## On the dependence of the ionisation energy of SbAsTe2S (single layer) on biaxial strain in its plane

The question taken up next concerns SbAsTe2S (single layer): which biaxial strain in its plane gives it an ionisation energy of 5.33 eV, to within 0.02 eV? It is settled by calculations with PBE0@PBE in GPAW. The crystal structures had been relaxed beforehand with PBE. Calculations are available at -1, 0, +1 and +2 % and at no other settings.

A first calculation is made at 0 % and returns 5.46 eV.
Because one result cannot indicate the direction, and this one lies above the target, a second point at −1 % is calculated. It comes out at 5.33 eV.
With this result inside the tolerance, the search stops here, having taken two runs.